This record follows a search through 13 crystals of three elements for a band gap of 1.78 eV, within 0.08 eV. Each candidate is calculated in turn with r2SCAN+rVV10, using VASP 6.6.1. The structures used here are not relaxed with the same method. They were relaxed earlier with r2SCAN.

The table below gives the mean atomic mass of every candidate, which is known beforehand.

```
candidate,mean atomic mass (u)
FeSbO3 (R3m),45.12
SrZrN2 (R-3m),51.71
Pd3PtGe4 (Pm),100.61
HfPbO3 (cubic perovskite),86.74
Mg2TaN3 (C2/m),45.26
In6Sb5N (P31m),109.31
YCoIr4 (Cmmm),152.79
La2InNi2 (P4/mbm),102.01
TaCu3S4 (P-43m),62.48
YAuGe (P6_3mc),119.50
Ge5SnN8 (R-3m),42.42
Zn3Te2Se (P3m1),88.39
Pd4Pt2Si3 (Amm2),100.01
```

Earlier results for crystals of three elements show that those with a higher mean atomic mass mostly have a smaller band gap. This guides the choice of the next candidate.

First we calculate La2InNi2, which gives 0.00 eV.

Since the value falls short of the target, Ge5SnN8 was taken next because of its lower mean atomic mass of 42.42 u. The result is 1.81 eV.

So this is the crystal that was looked for, and no further candidates need to be checked.